Among 8 crystals that contain rubidium, a crystal is sought whose elastic constant C11 is 22 GPa ± 2 GPa. Candidates are calculated one by one with PBE in SIESTA 5.4.2.

Earlier calculations give the following values of volume per atom for the candidates.

```
candidate,volume per atom (Å³)
Rb2MoO4 (spinel),20.40
RbKH2 (R-3m),25.55
Rb5ICl4 (P4/mmm),38.88
Rb2MnF6 (Fm-3m),17.72
RbAu (CsCl type),35.85
Cs3Rb2I3Br2 (I4/mmm),50.32
RbLiS (P6_3/mmc),25.82
RbF (rock salt),23.40
```

Among crystals that contain rubidium, a larger volume per atom has in earlier results mostly gone with a lower elastic constant C11. The choice of candidates follows this rule.

The first candidate is RbKH2, with an elastic constant C11 of 25 GPa.

Since the value lies above the target, RbLiS is chosen for its larger volume per atom of 25.82 Å³. It yields 52 GPa.

For RbLiS the value departs from the target against the expected trend. Factors other than the volume per atom evidently contribute, and the search proceeds. Since the value lies above the target, Rb5ICl4 is chosen for its larger volume per atom of 38.88 Å³. It yields 21 GPa.

The tolerance is met, and this crystal is the one looked for. The search took three runs.